In this part we want to find which of 11 films with (11-20) faces has an electron affinity of 4.022 eV, within 0.060 eV. The electron affinity is calculated for one candidate at a time with PBEsol in GPAW with local orbitals. The table below lists the band gap of each candidate, taken from earlier calculations.

| candidate | crystal structure | film | band gap (eV) |
|---|---|---|---|
| GaInSbAs(11-20) | P3m1 | 4.3 Å | 1.454 |
| ScAlO3(11-20) | R3c | 10.1 Å | 3.816 |
| Ge3Sn(11-20) | P3m1 | 6.2 Å, H-capped | 1.809 |
| In2PN(11-20) | P3m1 | 7.6 Å | 0.713 |
| Zn2Si2Sb2AsP(11-20) | – | 8 Å, P at the surface | 0.398 |
| MgCdTe2(11-20) | R3m | 6.9 Å | 1.947 |
| Ga2SbAs(11-20) | R3m | 4.2 Å | 1.293 |
| InAlSb2(11-20) | P3m1 | 8.9 Å | 1.040 |
| GeSnSeS(11-20) | R3m | 6.0 Å | 0.488 |
| MgCdS2(11-20) | P3m1 | 8.2 Å | 2.497 |
| Sn2SbBr(11-20) | P-6m2 | 4.3 Å | 0.300 |

Earlier results for films with (11-20) faces show that those with a larger band gap mostly have a smaller electron affinity. We used this to guide which candidate to try.

1. For MgCdTe2(11-20), our first candidate, we get an electron affinity of 3.544 eV.
2. The result is too low. InAlSb2(11-20), with a band gap of 1.040 eV, is a candidate with a smaller band gap, and it gives 3.767 eV.
3. That falls short of the target. Moving to a smaller band gap, we tried GeSnSeS(11-20) at 0.488 eV, which gives 3.916 eV.
4. This is too low, so next we tried a crystal with a smaller band gap: Sn2SbBr(11-20), whose band gap is 0.300 eV. It gives 4.042 eV.

So this is the crystal we were looking for.